**Band gap of Al3AsP2 (P3m1) as a function of shear strain between [1-100] and [11-20]**

For Al3AsP2 (P3m1), we look for the shear strain between [1-100] and [11-20] that gives a band gap of 0.934 eV within 0.020 eV. The band gap is calculated with PBEsol, using VASP 6.6.1. Only the following settings can be used in a run: 0, +2.25, +4.5 and +6.75 %.

Starting at +6.75 %, the calculation gives 0.752 eV. The result of the first run, made at the edge of the range of settings, was below the target. This leaves settings on one side only. Of these, +4.5 % is run next, with the result 0.926 eV. No further runs are needed, because this value is within the tolerance. In total, the search took two runs.